This section searches for the strain along [110] under uniaxial stress that gives RbBr (CsCl type) a mean nearest-neighbour distance of 3.513 Å, with a tolerance of 0.001 Å. All runs use PBEsol, as implemented in Quantum ESPRESSO. Calculations are available only at 0, +0.75, +1.5 and +2.25 %.

The search begins at +2.25 %, with a result of 3.488 Å. The value from the first run, at the end of the range, is too low. The search therefore continues on the one remaining side with +1.5 %, which yields 3.496 Å. Drawing a straight line through the last two results gives about -0.09 % for the target. We use 0 %, the nearest available setting, and obtain 3.513 Å. The result lies within the tolerance, so the search stops here.